Screening crystals that contain tin by elastic constant C11

I looked for a crystal among 13 crystals that contain tin with an elastic constant C11 of 303.3 GPa within 8.0 GPa, calculating one candidate at a time with PET-MAD-S 1.6 in UPET 0.3.1. The mean nearest-neighbour distance for each candidate, from earlier calculations:

| candidate | mean nearest-neighbour distance (Å) |
|---|---|
| InCu4Sn (F-43m) | 2.6552 |
| Si4GeSn5 (R3m) | 2.5633 |
| Si3Sn (P3m1) | 2.4221 |
| AgSn3 (Cu3Au type) | 3.2563 |
| Si5GeSn2 (P3m1) | 2.4546 |
| Si6Ge7Sn (R3m) | 2.4137 |
| ZnSnN2 (R3m) | 2.0387 |
| NaSnBr2F (P4/mmm) | 2.7989 |
| AgAuPdSn2 (P3m1) | 2.7647 |
| SiSnC2 (I-42d) | 1.9760 |
| K4SnS4 (P-43m) | 2.7663 |
| SnPbAs2 (P-6m2) | 2.8184 |
| MgSnAsP (R3m) | 2.5516 |

The choice of candidates rests on earlier results for crystals that contain tin: those with a larger mean nearest-neighbour distance mostly have a lower elastic constant C11.

1. For Si6Ge7Sn, the first candidate, the result is 135.1 GPa.
2. Below the target. SiSnC2 has a smaller mean nearest-neighbour distance, 1.9760 Å, and gives 298.0 GPa.

This is the crystal I was looking for, so the search ends here.